We search for the biaxial strain in the (001) plane that sets the minimum direct gap of AlGa2P3 (I-4m2) to 1.802 eV within 0.010 eV. Each run uses PBE in VASP. Calculations are available only at -2.4, -1.6, -0.8 and 0 %.

Our first run uses -2.4 % and returns 1.924 eV. The opening run, at an extreme setting, returns too high a value. This leaves settings on one side only. With -0.8 %, the result is 1.834 eV.

A linear estimate places the target near -0.23 %. The closest available setting is 0 %. The run gives 1.784 eV. Settings -0.8 % and 0 % are adjacent, and their results enclose the target of 1.802 eV. Neither is within the tolerance. The search therefore ends without a match. The nearest result is 1.784 eV, obtained with 0 %. Interpolation suggests about -0.29 %.